The band gap of sheets that contain gallium: looking for a match

Here we ask which of 15 sheets that contain gallium comes within 0.090 eV of a band gap of 1.186 eV. Calculations with PBE in VASP are run for one candidate after another.

Earlier calculations provide the mean nearest-neighbour distance of every candidate, as listed here.

```
candidate      mean nearest-neighbour distance (Å)
GaBi3Te3Se3                                 2.8307
Al5GaSe6                                    2.4674
Ga4Te3S                                     2.5273
Al3GaIn2Se6                                 2.4861
Ga4TeS3                                     2.4069
AlGaIn4Te6                                  2.7162
NaGaSeS                                     2.5991
Ga6TeSe2S3                                  2.4495
Al2Ga4Se3S3                                 2.3784
Ga2Te2Se                                    2.7542
Ga3AlN4                                     1.8284
ScGa2SbTe4Se2                               2.7562
Ga3SbTe6                                    2.6865
ZnAlGaP2I2                                  2.4081
Ga3SeS2                                     2.3809
```

Among sheets that contain gallium, a larger mean nearest-neighbour distance usually goes with a smaller band gap, according to earlier results. This helps us decide which candidate to try next. First up is Ga6TeSe2S3. Its band gap is 1.801 eV. We are too high, which points to a crystal with a larger mean nearest-neighbour distance. With 2.6865 Å, Ga3SbTe6 fits, and it gives 0.286 eV. Joining the last two results with a straight line points to a mean nearest-neighbour distance of about 2.5457 Å. Among the remaining crystals, Ga4Te3S is closest with 2.5273 Å. It yields 1.125 eV. That makes this crystal the one we wanted, and the search is done.